# Selecting a crystal by volume per atom from crystals of space group P3m1

A volume per atom of 32.1 Å³, within 0.7 Å³, is the target for a search among 11 crystals of space group P3m1. The calculations use PBEsol in SIESTA, one candidate after another.

Known values of the mean atomic mass for all candidates:

| candidate | mean atomic mass (u) |
|---|---|
| TiNb2WC4 | 58.2 |
| CdHgSeS | 106.0 |
| Si2Ge3Sn3 | 78.8 |
| Si4GeC3 | 27.6 |
| MgCd3Cu2O6 | 48.7 |
| InAuSb2 | 138.8 |
| HfSi2GeO8 | 36.3 |
| Si5Pb | 57.9 |
| Ru2SiGe3 | 74.7 |
| ZrSi2GeO8 | 29.0 |
| HgZnTe2 | 130.3 |

Among crystals of space group P3m1, a higher mean atomic mass has mostly gone with a larger volume per atom in earlier results, and the search uses this as a guide.

The calculation for Si4GeC3 comes first and yields 13.1 Å³. The value is too low. With a higher mean atomic mass of 130.3 u, HgZnTe2 is next and gives 31.9 Å³. The result lies within the tolerance, so this crystal is the one sought. The search took two runs.